I tried to determine the biaxial strain in the (0001) plane at which Ag (hcp) reaches a minimum optical phonon frequency of 81 cm⁻¹, allowing a deviation of 1 cm⁻¹. All runs were done with EAM in LAMMPS. Runs were possible only at -1.5, 0, +1.5 and +3 %, so I had to choose from these values.

I started at 0 % and got 78 cm⁻¹.

Since the result was too low and a single run did not show the direction, I ran a second calculation at +1.5 %, which gave 81 cm⁻¹. The result is within the tolerance, which ended the search after two runs.